Suppose we need the lattice parameter a of Nb5MoB3C3 (P3m1) to be 3.255 Å, to within 0.001 Å. At which pressure does that happen? Calculations with PBE in GPAW can tell us. For this question, the allowed settings are 0, 2.5, 5 and 7.5 GPa. A run at any other setting is not possible.

At 0 GPa, the first run comes out at 3.266 Å. So far the value is too high. Since pressure usually shortens the lattice parameters, the next setting should lie on the side this points to, so we try 5 GPa. It gives 3.246 Å. Next, we draw a straight line through the last two points. It meets the target near 2.8 GPa, so we run at 2.5 GPa, the closest setting, and get 3.256 Å. This meets the target of 3.255 Å: at 2.5 GPa, the result is 3.256 Å, found after three runs in total.